Using VASP with PBEsol, the search determines the biaxial strain in the (001) plane at which the in-plane stress of Mg3TeC (Pm-3m) equals 1.44 GPa, within a tolerance of 0.40 GPa. No runs can be made between the listed settings, which are -2.4, -1.2, +1.2 and +2.4 %.

A first calculation at +2.4 % yields 3.20 GPa.

The value obtained so far is too high. Because more stretching needs more tensile stress, the search moves to -1.2 %, which gives -1.87 GPa.

From the last two points, a linear estimate places the target at roughly +1.2 %. The run at +1.2 %, the closest setting on offer, returns 1.68 GPa.

With this, the target of 1.44 GPa is met within the tolerance, and no further runs are needed.